I wanted to find the pressure at which ZrW2Mo (P2/m) has a Fermi velocity of 5.142 ×10⁵ m/s, give or take 0.040 ×10⁵ m/s, and used PBE in CP2K to get there. Runs are only possible at 0, 5, 10 and 20 GPa, so I'll stick to those.

First I tried 20 GPa. That gives 5.779 ×10⁵ m/s.

With the first run placed at one end of the range of settings and its result too high, all remaining candidates lie on a single side. Among them, 5 GPa comes next, and it gives 5.261 ×10⁵ m/s.

The straight line through the last two results hits the target around 1.6 GPa. The closest setting is 0 GPa, and that gives 5.072 ×10⁵ m/s.

So the search ends without a match. The neighbours 0 GPa and 5 GPa straddle 5.142 ×10⁵ m/s, and neither is close enough. I would report 0 GPa, which gave 5.072 ×10⁵ m/s, and note that a linear estimate places the target near 1.9 GPa.

Here are all the runs I just described, in the order I made them:

```
pressure (GPa)	mean Fermi velocity (×10⁵ m/s)
20	5.779
5	5.261
0	5.072
```